### Searching crystals of space group P3m1 for a crystal with the volume per atom I need

The question is which of 15 crystals of space group P3m1 has a volume per atom of 6.74 Å³, within 0.80 Å³. The volume per atom is calculated for one candidate at a time with PET-MAD-S 1.6 in UPET. The table below gives the mean atomic mass of each candidate, which is already available.

```
candidate    mean atomic mass (u)
Al8Sb3As2P3                 51.49
InAg                       111.34
Hg4Te2SeS                  146.07
In3Ag7                     109.95
Sc3Al2BN6                   23.64
AlB3N4                      14.43
Al3Sb2As                    66.56
MgZrN2                      35.89
In2SbP                      95.59
Hg3SeS2                    124.14
ZnPb2SeS2                  103.81
CdHg2Te3                   149.40
PtSi2SnC2                   65.66
YAl2Ga3N6                   36.34
VInC2                       47.45
```

In earlier results for crystals of space group P3m1, those with a higher mean atomic mass have mostly had a larger volume per atom as well, and this guides the choice here.

InAg was calculated first and gives a volume per atom of 21.19 Å³. As the result lies above the target, the search continues with YAl2Ga3N6, where the mean atomic mass is lower at 36.34 u, and obtains 12.06 Å³. The result is too high, so a crystal whose mean atomic mass is lower comes next. That is Sc3Al2BN6 (23.64 u), which gives 11.74 Å³. Being too high, this calls for a candidate with a mean atomic mass that is lower. AlB3N4, at 14.43 u, gives 7.02 Å³. This crystal fits the requirement, so no further candidates need to be checked.